This search uses PBEsol in GPAW to find out at which biaxial strain in the (0001) plane the density of YOF (R-3m) comes to 5.51 g/cm³, within 0.01 g/cm³. For this, the options are -2.4, -1.2, 0, +1.2 and +2.4 %, with nothing outside that list.

The first run, at +2.4 %, gives 5.24 g/cm³. So far the result is too low, and stretching a crystal usually lowers its density. That points to 0 %, and the run there gives 5.38 g/cm³. By a linear estimate from the last two points, the target sits at about −2.2 %. The run at −2.4 %, the closest available, gives 5.51 g/cm³. That falls within tolerance, which finishes the search in three runs.